### Selection from selenium vacancies by defect formation energy

The question was which of 8 selenium vacancies has a defect formation energy of 3.684 eV, within 0.050 eV. The defect formation energy was calculated with rev-vdW-DF2 in CP2K 2026.2, for one candidate at a time. Listed below is the maximum shift of a host atom of each candidate, taken from earlier calculations.

```
candidate  crystal structure                                                                                defect  max. shift of a host atom (Å)
Ge2Sb2Se5                  –                           Se vacancy (next to 3 Ge and 3 Sb), sheet, cell of 35 atoms                           0.28
HfWSe2S2                P3m1                                           Se vacancy (next to 3 Hf), cell of 23 atoms                           0.48
WMoTe2Se2              P-6m2                                                          Se vacancy, cell of 23 atoms                           0.07
In2SeS                   R3m                                                          Se vacancy, cell of 27 atoms                           0.36
ZrPtTeSe3               P3m1                                            Se vacancy (site 2 of 3), cell of 23 atoms                           0.16
WMoSe3S                 P3m1                                            Se vacancy (site 3 of 3), cell of 23 atoms                           0.08
WMoSe4                 P-6m2                                           Se vacancy (next to 3 Mo), cell of 23 atoms                           0.06
NbMoTeSe3               P3m1  Se vacancy (site 2 of 3), +0.8% biaxial strain in the (0001) plane, cell of 23 atoms                           0.26
```

Among selenium vacancies, earlier results indicate that the defect formation energy is mostly lower where the maximum shift of a host atom is larger. This served as a guide in the search. The first candidate taken was the Se vacancy in HfWSe2S2, and its defect formation energy came out as 2.153 eV. Too low a result was obtained, and the next candidate, the Se vacancy in ZrPtTeSe3, was picked for its smaller maximum shift of a host atom of 0.16 Å. Its result is 1.871 eV. The result for the Se vacancy in ZrPtTeSe3 moved away from the target, against the rule of thumb, so the maximum shift of a host atom is not all that counts. The search was continued. To bring the result up, the Se vacancy in WMoTe2Se2 was taken next, as its maximum shift of a host atom of 0.07 Å is smaller. It gave 3.664 eV. This agrees with the target of 3.684 eV within the tolerance, and the search was concluded with this crystal. In total, three runs were made.